# Finding the biaxial strain in the (0001) plane at which WN (WC type) reaches a target Fermi velocity

For WN (WC type), which biaxial strain in the (0001) plane brings the Fermi velocity to 6.647 ×10⁵ m/s? We accept a result within 0.010 ×10⁵ m/s. Calculations are done with PBE, using VASP. The setting is limited to a fixed set. It can take 0, +1, +2 and +3 %, and nothing in between.

At 0 %, the first run gives 6.909 ×10⁵ m/s. The first run used the setting at one end of the range, and its value came out too high. Only settings on one side remain, so +1 % is next. It gives 6.843 ×10⁵ m/s. The last step went the right way, but not far enough. So we go further, to +3 %. This gives 6.651 ×10⁵ m/s. This is within the tolerance. The search ends after three runs.